**The share of Al replaced by Ga at which Al3InO6 (R3) reaches a given band gap**

At what share of Al replaced by Ga does the band gap of Al3InO6 (R3) come to 3.7 eV, within 0.1 eV? This is answered by calculations with PBE, carried out in GPAW 26.7.0. The calculations use structures that had first been relaxed with PBEsol. The data set contains runs for 0, 33.3, 66.7 and 100 %, and for no other settings.

The search starts at 33.3 %, where the result is 3.3 eV. Too low so far. A second point is needed to find the direction, and the run at 66.7 % gives 2.7 eV. From a straight line through the last two points, the target lies at about 11 %. The run at 0 %, which is closest to that, gives 3.7 eV. Since this falls within the tolerance, the search is complete.